# Minimum optical phonon frequency of Li (hcp) as a function of biaxial strain in the (11-20) plane

Target: a minimum optical phonon frequency of 95 cm⁻¹ ± 2 cm⁻¹ for Li (hcp). Setting varied: biaxial strain in the (11-20) plane. Method: PBEsol in GPAW. Runs are available only at 0, +1.2, +2.4 and +3.6 %.

The search starts at 0 %, where the value is 126 cm⁻¹.

A run at one limit of the range gave a value that is too high. The search can only move inward from there. Next comes +2.4 %, with a result of 104 cm⁻¹.

A linear estimate from the last two runs puts the target near +3.4 %. The closest setting available is +3.6 %, and it yields 95 cm⁻¹.

The search is complete after three runs, since this value is within the tolerance.